**Screening crystals of space group Cm for a set minimum optical phonon frequency**

We have 10 crystals of space group Cm and want one with a minimum optical phonon frequency of 69.2 cm⁻¹, give or take 3.0 cm⁻¹. Each candidate gets its own MACE-MPA-0 calculation in MACE. Earlier work has calculated the bulk modulus for all candidates. The table lists them.

| candidate | bulk modulus (GPa) |
|---|---|
| Mg5SeS4 | 54.4 |
| Ca5CdO6 | 79.8 |
| Al5NiCu4 | 120.8 |
| Ni3Cu5 | 150.0 |
| ZnCdHg2S4 | 52.5 |
| FeCoB | 233.8 |
| Ta3Nb3CN5 | 331.6 |
| Rb6AlGaO6 | 32.5 |
| Ga7InAs3P5 | 75.1 |
| MgZn2CdO4 | 106.5 |

The search draws on a trend in earlier results for crystals of space group Cm. Those with a higher bulk modulus mostly show a higher minimum optical phonon frequency.

1. For Ni3Cu5, the first candidate, the calculation returns 116.1 cm⁻¹.
2. Too high. We turn to Rb6AlGaO6, whose bulk modulus is lower at 32.5 GPa, and obtain 37.5 cm⁻¹.
3. A straight line through the last two results puts the target at a bulk modulus of about 79.9 GPa. Of the remaining candidates, Ca5CdO6 comes nearest with 79.8 GPa, and it gives 91.7 cm⁻¹.
4. Drawing a straight line through the latest two points, we expect the target at a bulk modulus of about 60.2 GPa. Mg5SeS4, with 54.4 GPa, is the nearest choice and returns 70.6 cm⁻¹.

That matches the target of 69.2 cm⁻¹, and the search ends after four runs.